At what biaxial strain in the (001) plane does the maximum zone-centre phonon frequency without LO shift of Co2P (antifluorite) come to 405.3 cm⁻¹, within 1.0 cm⁻¹? This is settled by calculations with VASP using PBEsol. It should be kept in mind that the available settings are limited to 0, +0.75, +1.5 and +2.25 %.

The opening run is made at 0 % and returns 421.5 cm⁻¹. A value that is too high at the very end of the range leaves only the settings on one side to be tried, and the search accordingly moved to +1.5 %, where the result was 405.2 cm⁻¹. The result is therefore close enough to the target, and the search concluded after two runs.